The aim was to identify, among 8 crystals of space group R-3, a crystal whose band gap equals 8.002 eV to within 0.200 eV. Calculations at the PBE+D3 level were run with Quantum ESPRESSO for one candidate at a time. Structural relaxation had been performed with PBEsol before the calculations reported here. The following table lists the candidates together with their known mean atomic mass.

```json
[
  {"candidate": "Cu3BiS3", "mean atomic mass (u)": 71},
  {"candidate": "LiBiF6", "mean atomic mass (u)": 41},
  {"candidate": "Al2O3", "mean atomic mass (u)": 20},
  {"candidate": "La2GaInO6", "mean atomic mass (u)": 56},
  {"candidate": "LiAsF6", "mean atomic mass (u)": 24},
  {"candidate": "LiSbF6", "mean atomic mass (u)": 30},
  {"candidate": "SiGe3O8", "mean atomic mass (u)": 31},
  {"candidate": "LiPF6", "mean atomic mass (u)": 19}
]
```

For crystals of space group R-3, it was found earlier that the band gap is mostly smaller where the mean atomic mass is higher. This trend is used in selecting candidates.

For Cu3BiS3, calculated first, the result was 0.655 eV.

Since the last result was too low, a candidate with a lower mean atomic mass was taken. For Al2O3 (20 u), 5.797 eV was obtained.

A result below the target was obtained, so LiPF6 was selected, having a lower mean atomic mass of 19 u. The calculation gave 7.957 eV.

This crystal meets the tolerance and is recorded as the result of the search, which required three runs.